Selection of a crystal from crystals of space group P6_3/mmc by its elastic constant C12

Among 11 crystals of space group P6_3/mmc, we look for an elastic constant C12 of 278.89 GPa, within 6.00 GPa, by computing one candidate at a time with PET-OMat-S in UPET. We list the mean nearest-neighbour distance of all candidates, taken from earlier calculations, in the table below.

```
candidate,mean nearest-neighbour distance (Å)
Ir5B4,2.1520
Nb2RuC,2.3411
YIn3C3,2.3353
ScTl3C3,2.3615
Ba3NaP,3.3994
Pt2Bi3,2.8828
Ta3Al3C5,2.0856
Li3As,2.5499
Sc2GaFe3,2.5898
Co2Mo,2.4478
Zr2NbC,2.5010
```

The choice of candidates follows a trend seen in earlier results for crystals of space group P6_3/mmc. In these, a larger mean nearest-neighbour distance usually comes with a lower elastic constant C12. The first candidate is Zr2NbC, whose elastic constant C12 comes out at 162.87 GPa. This is too low, so we turn to a crystal with a smaller mean nearest-neighbour distance: Ir5B4, with a mean nearest-neighbour distance of 2.1520 Å, gives 275.14 GPa. With this result inside the tolerance, the search identifies this crystal and concludes after two runs.